## Tuning the lattice parameter a of HgO2 (Pa-3) by pressure

At what pressure does HgO2 (Pa-3) have a lattice parameter a of 5.28 Å, within 0.01 Å? PBEsol runs in the unnamed code are used to find out. Runs are possible only at 0, 5, 10 and 15 GPa.

Starting at 0 GPa yields 5.49 Å. The value so far is too high. Since pressure usually shortens the lattice parameters, the next setting is 5 GPa. It gives 5.40 Å. By a linear estimate, the target lies near 11.7 GPa. The next run uses the nearest setting, 10 GPa, and returns 5.33 Å. Drawing a straight line through the last two results puts the target at about 13.6 GPa. The run at 15 GPa, the nearest setting, gives 5.28 Å. Close enough to 5.28 Å. The search stops after four runs.

For reference, the runs in the order they were carried out:

\begin{tabular}{lr}
\hline
pressure (GPa) & a (Å) \\
\hline
0 & 5.49 \\
5 & 5.40 \\
10 & 5.33 \\
15 & 5.28 \\
\hline
\end{tabular}